Selecting from crystals that contain oxygen by exciton binding energy

This search identifies, among 8 crystals that contain oxygen, a crystal whose exciton binding energy equals 1.3 eV within 0.1 eV, calculating one candidate at a time (G0W0+BSE, VASP). The calculations use structures previously relaxed with HSE06.

From earlier calculations, the candidates have the following refractive indices at 589 nm with excitons:

```
candidate   structure  refractive index at 589 nm, with excitons
Sc3In3WO12         R3                                       2.28
Na3LiC2O6       P-6m2                                       1.52
Na2BH4ClO4     P4/nmm                                       1.55
Ti3SiO8          P3m1                                       1.69
Ca2HfO4        I4/mmm                                       2.00
Zr2TiSiO8        Cmm2                                       2.18
Ba2ScTaO6       Fm-3m                                       2.26
Zr2TiGeO8        Cmm2                                       2.20
```

Among crystals that contain oxygen, a higher refractive index at 589 nm with excitons has mostly gone with a smaller exciton binding energy in earlier results, and this guides the search. First, Ca2HfO4 is calculated: 0.6 eV. This is too low, so a crystal with a lower refractive index at 589 nm with excitons follows: Na2BH4ClO4 (1.55), giving 1.2 eV. This crystal fulfils the requirement, and the search is complete after two runs.